Tuning the density of NbV (Cmmm) through the biaxial strain in the (010) plane

To find where the density of NbV (Cmmm) equals 7.328 g/cm³ within 0.010 g/cm³, we vary the biaxial strain in the (010) plane and calculate each setting with PBE in CP2K. We compute this quantity only at -2.4, -1.2, 0, +1.2 and +2.4 %.

The search begins at 0 %, which yields 7.464 g/cm³. With the current value too high, we turn to +2.4 %, because stretching a crystal usually lowers its density. This run yields 7.334 g/cm³. With this value inside the tolerance around the target of 7.328 g/cm³, the search concludes.